A search through crystals of two elements for a wanted value of effective hole mass

Problem: among 9 crystals of two elements, find one with an effective hole mass within 0.01 mₑ of 0.50 mₑ. Method: PBE, in GPAW, calculating one candidate after another.

Before the search, we gather the minimum direct gap of each candidate from earlier calculations into a table.

```
candidate  structure  minimum direct gap (eV)
Si3Ge             P3                     0.66
Li3As       P6_3/mmc                     1.72
MgS        rock salt                     3.63
Y2Se3           R-3c                     2.19
Si9Ge5            Cm                     0.94
SiGe            C2/m                     0.64
InI        CsCl type                     1.22
ZnSe            P3m1                     1.18
Si7Ge          P-4m2                     0.69
```

Earlier calculations on crystals of two elements show that the effective hole mass mostly increases with the minimum direct gap. This rule, which we apply only to crystals of two elements, guides the choice.

Starting with InI, we find an effective hole mass of 0.26 mₑ.

Too low. We therefore choose Y2Se3, whose minimum direct gap is larger (2.19 eV), and find 0.45 mₑ.

This is too low, so we turn to a crystal with a larger minimum direct gap: MgS, with 3.63 eV. It gives 0.50 mₑ.

Since this crystal meets the target, the search is finished after three runs.